### The pressure needed for a set volume per atom of Pd (fcc)

At which pressure does the volume per atom of Pd (fcc) reach 14.48 Å³, within 0.02 Å³? Answered by revTPSS calculations in VASP 6.6.1. Only 0, 1.5, 3, 4.5 and 6 GPa are available as settings.

Beginning at 3 GPa: 14.38 Å³. Value too low. Because pressure lowers the volume per atom, the search moves to 1.5 GPa. Result: 14.47 Å³. That meets the target of 14.48 Å³ within tolerance after two runs. Search complete.